### Picking a crystal from crystals that contain germanium to match a set volume per atom

Question: which of these 14 crystals that contain germanium reaches a volume per atom of 20.9 Å³, within 0.6 Å³? I answer it by calculating candidates one by one with LDA in CP2K 2026.2.

Known in advance is the mean atomic mass of each candidate, as follows.

| candidate | structure | mean atomic mass (u) |
|---|---|---|
| GeSn3O8 | Immm | 46.4 |
| Si3Ge | Pm | 39.2 |
| GeS2 | I-42d | 45.6 |
| In2GeBi2Te7 | P-3m1 | 134.5 |
| GeSnSb4Te2S6 | Cm | 80.4 |
| Ge3Sn5 | P-43m | 101.4 |
| SiGe | C2/m | 50.4 |
| LaGe | Pnma | 105.8 |
| Co2NiGe6 | P-3m1 | 68.0 |
| CdGeP2 | I-42d | 61.7 |
| ZrSi3Ge5Pb | P1 | 74.6 |
| Sc2GeS4 | I-4m2 | 41.5 |
| Si4GeSnPbC5 | Cm | 47.6 |
| GePbC2 | P-4m2 | 76.0 |

In earlier results for crystals that contain germanium, the volume per atom is mostly larger when the mean atomic mass is higher. This tells me which candidate to try.

First I calculate Si3Ge: 20.1 Å³. Since that falls short, I pick Sc2GeS4, with the higher mean atomic mass of 41.5 u. Its result is 19.3 Å³. The value for Sc2GeS4 moved the wrong way. The mean atomic mass is clearly not the only thing that counts, and I continue. To bring the value up I need a higher mean atomic mass, so I calculate SiGe (50.4 u) and find 20.6 Å³. This crystal is the answer, and I need no further candidates.